Calculations with SevenNet-0 in SevenNet 0.13.0 are used to search 10 crystals of space group Fm-3m for a maximum zone-centre phonon frequency without LO shift of 481.21 cm⁻¹, within 20.00 cm⁻¹. One candidate is calculated at a time.

Values of the mean nearest-neighbour distance from earlier calculations are available for all candidates and are tabulated below.

```
candidate   mean nearest-neighbour distance (Å)
Cs2LiLaBr6                               3.0585
Na3CeF6                                  2.4186
TiSnPb2O6                                2.1632
Sr2ZrHfO6                                2.2483
TiTaPb2O6                                2.1869
K2CuPbCl6                                2.7396
V3Cr                                     2.5551
Sr2TiPbO6                                2.1686
Na2YAuCl6                                2.8651
Ca6ZrO8                                  2.2835
```

Earlier results for crystals of space group Fm-3m show that those with a larger mean nearest-neighbour distance mostly have a lower maximum zone-centre phonon frequency without LO shift. This guides the choice of the next candidate.

Starting with Na2YAuCl6, the calculation yields a maximum zone-centre phonon frequency without LO shift of 300.89 cm⁻¹. Since the result falls short of the target, the next candidate should have a smaller mean nearest-neighbour distance. This is V3Cr (2.5551 Å), which gives 124.79 cm⁻¹. The value for V3Cr departs from the target in the direction opposite to that expected. Factors other than the mean nearest-neighbour distance are therefore involved. The search is continued. With the result too low, a candidate with a smaller mean nearest-neighbour distance is selected, namely TiSnPb2O6 at 2.1632 Å. It yields 765.83 cm⁻¹. A linear estimate from the last two results places the target near a mean nearest-neighbour distance of 2.3372 Å. The closest remaining candidate is Ca6ZrO8, at 2.2835 Å. Its result is 587.00 cm⁻¹. From a straight line through the previous two results, the target should lie at a mean nearest-neighbour distance of about 2.3547 Å. The nearest remaining crystal, Na3CeF6 at 2.4186 Å, gives 487.04 cm⁻¹. This crystal matches the target of 481.21 cm⁻¹ within the tolerance. The search ends after five runs.